The question addressed here is at which biaxial strain in the (010) plane the density of Al2CoNi (P2/m) reaches 6.00 g/cm³, within 0.01 g/cm³. It is answered by PBEsol calculations in VASP. Calculations can be carried out only at -1.5, -0.75, 0, +0.75 and +1.5 %.

The initial run is made at 0 % and yields 5.90 g/cm³. The current value is too low. It is known that stretching a crystal usually lowers its density. The search therefore moves to -0.75 %, which yields 5.95 g/cm³.

Linear estimation from the last two results places the target near -1.50 %. The closest setting available is -1.5 %, where the value is 6.00 g/cm³. With this result inside the tolerance, the search ends.